### Target shear modulus among crystals of space group P2_1/c that contain sulfur

The aim is to find, among 9 crystals of space group P2_1/c that contain sulfur, one with a shear modulus of 15.62 GPa (tolerance 1.00 GPa). Candidates are calculated one by one using PET-OMat-S in UPET 0.3.1. Previous calculations supply the volume per atom of each candidate, shown in the table that follows.

```
candidate  volume per atom (Å³)
BaPbS2                     31.9
TiNbS4                     19.7
La2SnPbS6                  25.8
Cu2BiS3                    22.1
HfSnS4                     22.9
NiSeS                      16.3
MnRhS4                     14.3
SrSnS2                     27.5
ZnCuS4                     17.2
```

For crystals of space group P2_1/c that contain sulfur, earlier results link a larger volume per atom to a lower shear modulus in most cases, so candidates were chosen with this in mind.

The first candidate is La2SnPbS6, with a shear modulus of 18.35 GPa. Too high. Moving to a larger volume per atom, the search takes SrSnS2, at 27.5 Å³, which returns 18.03 GPa. As the result exceeds the target, the next candidate has a larger volume per atom. BaPbS2 (31.9 Å³) yields 14.99 GPa. That matches 15.62 GPa closely enough, so the search stops after three runs.